# The strain along [0001] under uniaxial stress at which Y2C (R-3m) reaches a set c-axis Drude plasma energy

At which strain along [0001] under uniaxial stress does the c-axis Drude plasma energy of Y2C (R-3m) come to 1.819 eV, within 0.004 eV? The search answers this with PBEsol calculations in GPAW. Calculations are available only at -3, -1.5, 0 and +3 %.

The search starts at +3 %. The result is 1.685 eV. The first run used an extreme setting. Its value was too low. Only settings on one side remain. The next run uses -1.5 %. It gives 1.808 eV. Further in the same direction lies -3 %. The run there gives 1.818 eV. The tolerance is met. The search took three runs in total.